We require the biaxial strain in the (0001) plane that brings the band gap of LaGaO3 (R-3c) to 3.2 eV (tolerance 0.1 eV). Runs were made with VASP at the PBEsol level. For this study, calculations are possible at 0, +1.2, +2.4 and +3.6 % and at no other setting.

At 0 % the result is 3.7 eV. Because the first setting was at the edge of the range and its value was too high, the remaining settings all lie in one direction. +1.2 % follows and returns 3.5 eV. The last step went the right way but not far enough, so the next run was at +3.6 %. It gives 3.0 eV. A straight line through the last two runs suggests +2.6 %. The nearest setting that can be used is +2.4 %, giving 3.2 eV. That lies within tolerance, and no further runs are needed.

The runs described above are listed below in the order in which they were carried out.

```
strain (%)  band gap (eV)
0                     3.7
1.2                   3.5
3.6                   3.0
2.4                   3.2
```